Finding the biaxial strain in the (100) plane at which Si2Ge2SnC (Imm2) reaches a target mean nearest-neighbour distance

The question is which biaxial strain in the (100) plane gives Si2Ge2SnC (Imm2) a mean nearest-neighbour distance of 2.129 Å, with a tolerance of 0.001 Å. MACE-MPA-0 calculations in MACE settle it. The choice is limited to 0, +1.2, +2.4 and +3.6 %, since calculations are possible at these settings and at no others.

The first run, at 0 %, gives 2.121 Å. It is known that stretching a crystal usually moves its atoms apart. Because the current value is too low, the next run used +2.4 % and obtained 2.136 Å. By a straight line through the last two runs, the target lies at about +1.3 %. Taking the nearest setting, +1.2 %, the result is 2.128 Å. Since the result is within the tolerance, the search ends.